## Finding the strain along [100] under uniaxial stress that gives Sr2HfTiO6 (Amm2) the wanted transverse strain

This entry searches for the strain along [100] under uniaxial stress at which the transverse strain of Sr2HfTiO6 (Amm2) is 0.53 %, allowing 0.08 %. PBEsol calculations in VASP 6.6.1 supply the values. Runs are possible only at the following settings: -2.4, -1.2, +1.2 and +2.4 %.

First run: at -1.2 %, the value is 0.35 %.

So far the result is too low. It is known that a crystal that is stretched in one direction usually shrinks across it. That points to -2.4 % as the next setting, and it gives 0.74 %. The target of 0.53 % sits between the results for -2.4 % and -1.2 %, two neighbouring settings, and neither result is close enough. So the search stops here without a match. The closest run is -1.2 %, which gives 0.35 %. A straight line between the two results would cross the target at about -1.8 %.